### A target minimum direct gap among crystals that contain lanthanum

This search goes through 11 crystals that contain lanthanum to find a minimum direct gap of 2.172 eV, within 0.080 eV. One candidate is calculated at a time, using optB88-vdW in SIESTA. Before these calculations, the structures had been relaxed with PBEsol.

The mean atomic mass is already known for every candidate:

| candidate | structure | mean atomic mass (u) |
|---|---|---|
| LiLa2TaO6 | P2_1/c | 56 |
| NaLaTi2O6 | P4/mmm | 35 |
| NaLaTi2O6 | I-42m | 35 |
| LaNbSi2O8 | I-4m2 | 35 |
| KLa2TaO6 | P2_1/c | 59 |
| La2ZnSiO6 | P4/mmm | 47 |
| NaLaHf2O6 | P4/mmm | 61 |
| LaInO3 | R-3c | 60 |
| LaInO3 | cubic perovskite | 60 |
| Cs2LiLaCl6 | Fm-3m | 62 |
| LaNbO4 | I4_1/a | 49 |

Previous results for crystals that contain lanthanum suggest a link: a higher mean atomic mass mostly comes with a larger minimum direct gap. The choice of candidates follows this. The search starts with Cs2LiLaCl6, which gives 4.673 eV. Since the value is too high, NaLaTi2O6 (P4/mmm) is chosen next for its lower mean atomic mass, 35 u. It gives 2.217 eV. The result meets the target value 2.172 eV. This crystal is the one sought, found after two runs.